Search for a target minimum direct gap among crystals that contain indium

Which of 13 crystals that contain indium has a minimum direct gap of 2.207 eV, within 0.060 eV? To answer this, the minimum direct gap is computed with PBEsol, using GPAW 26.7.0, for one candidate at a time.

Earlier calculations give the volume per atom of each candidate, as listed in the following table.

| candidate | structure | volume per atom (Å³) |
|---|---|---|
| KInS2 | R-3m | 23.4 |
| In2SnF6 | Fm-3m | 17.5 |
| LiInAsCl | R3m | 25.8 |
| LaV2InO8 | I-4m2 | 13.6 |
| NbInO4 | P-4m2 | 11.1 |
| CsInTe3 | P2_1/c | 40.3 |
| ScInN2 | P-4m2 | 14.8 |
| Rb2LiInCl6 | P4/mmm | 27.0 |
| KInPI | R3m | 30.0 |
| Al2GaInSb4 | Pmm2 | 30.1 |
| YSc2InO6 | R32 | 12.2 |
| In2Te5 | I4/m | 32.9 |
| Sr2VInO6 | Fm-3m | 12.6 |

Earlier results for crystals that contain indium show that those with a larger volume per atom mostly have a smaller minimum direct gap. This guides the choice of candidates.

The search begins with CsInTe3, and the calculation gives 1.095 eV.

The result lies below the target, so the search turns to Rb2LiInCl6, whose volume per atom of 27.0 Å³ is smaller. Its calculated value is 1.423 eV.

The value falls short of the target. The next choice is ScInN2, which has a smaller volume per atom of 14.8 Å³, and the calculation gives 1.933 eV.

Since the result is below the target, a crystal with a smaller volume per atom is chosen next. This is YSc2InO6, whose volume per atom is 12.2 Å³, and its result is 2.228 eV.

After four runs, YSc2InO6 is found to meet the target, with a calculated value of 2.228 eV.